In this exercise, we search 12 crystals of three elements for one with a maximum zone-centre phonon frequency without LO shift of 397.16 cm⁻¹, to within 20.00 cm⁻¹. Each candidate is calculated separately with MACE-MPA-0 in MACE.

We start from the volume per atom of each candidate, which earlier calculations provide. The values are collected below.

| candidate | volume per atom (Å³) |
|---|---|
| ScSbO4 (P-4m2) | 11.0 |
| NbCuS3 (C2/m) | 20.5 |
| SrCuSb (P6_3/mmc) | 26.3 |
| Ca2GeO4 (Pbam) | 12.3 |
| TiWO5 (Amm2) | 13.6 |
| FeRuP (Amm2) | 12.5 |
| TaMoN2 (P6_3/mmc) | 10.4 |
| Al4NiRu (R-3m) | 16.2 |
| Ti3Al8Mo (Amm2) | 15.6 |
| WSiGe (I4mm) | 14.4 |
| VMoAs2 (P-6m2) | 15.9 |
| Al2CoIr (P4/mmm) | 12.7 |

We pick candidates with one trend in mind. In earlier results for crystals of three elements, a larger volume per atom mostly came with a lower maximum zone-centre phonon frequency without LO shift.

Starting with FeRuP, we get a maximum zone-centre phonon frequency without LO shift of 419.94 cm⁻¹.

The value is too high, so we choose Al2CoIr, which has a larger volume per atom of 12.7 Å³. The calculation gives 388.43 cm⁻¹.

That is close enough to the target of 397.16 cm⁻¹, so the search ends with this crystal after two runs.